### Pressure required for a target volume per atom in ScAl2BiO6 (I-42m)

The aim is to find the pressure at which ScAl2BiO6 (I-42m) has a volume per atom of 9.654 Å³, to within 0.030 Å³. Calculations were performed with PBEsol using VASP 6.6.1. Calculations are available only at the following settings: 0, 4, 8 and 16 GPa.

At 16 GPa, the initial calculation yields 9.363 Å³.

As pressure lowers the volume per atom, and the value obtained so far was too low, the search continued with 4 GPa. The result was 9.831 Å³.

From the last two points, a linear estimate puts the target at roughly 8.5 GPa. The nearest setting is 8 GPa, where the result is 9.662 Å³.

This is within the tolerance, and the search ends here.